We searched among 12 crystals that contain lithium for one with a bulk modulus of 16.4 GPa, within 4.0 GPa, calculating the bulk modulus with PBEsol in VASP 6.6.1 for one candidate at a time.

The table below lists the volume per atom of each candidate, as known from earlier calculations.

| candidate | volume per atom (Å³) |
|---|---|
| LiBiO3 (R-3) | 12.4 |
| Li4AgF5 (C2/m) | 9.7 |
| Li2Zn2AsP (P-4m2) | 16.1 |
| Li2NbAgS4 (P-42m) | 26.6 |
| LiPd2Sn (Heusler) | 15.3 |
| LiCo2Ge (Heusler) | 10.6 |
| Na3LiTe2 (Pn-3m) | 29.8 |
| Li2H4BrClO2 (P2_1/m) | 11.5 |
| Li5MoP2N (P4/mmm) | 12.3 |
| LiAlC2O6 (R-3) | 8.7 |
| LiAlGe (half-Heusler) | 17.6 |
| NaLi3Cl4 (Pm-3m) | 17.9 |

The choice of candidates was guided by earlier results for crystals that contain lithium, in which a larger volume per atom mostly goes together with a lower bulk modulus.

1. The initial calculation, for LiBiO3, gives 65.5 GPa.
2. The value exceeds the target, and we therefore selected NaLi3Cl4, whose volume per atom of 17.9 Å³ is larger. Its calculation gives 32.5 GPa.
3. This is above the target, so we turned to a crystal with a larger volume per atom, namely Li2NbAgS4 (26.6 Å³), which gives 15.6 GPa.

The crystal thus meets the target of 16.4 GPa within the tolerance and is the one the search was aimed at.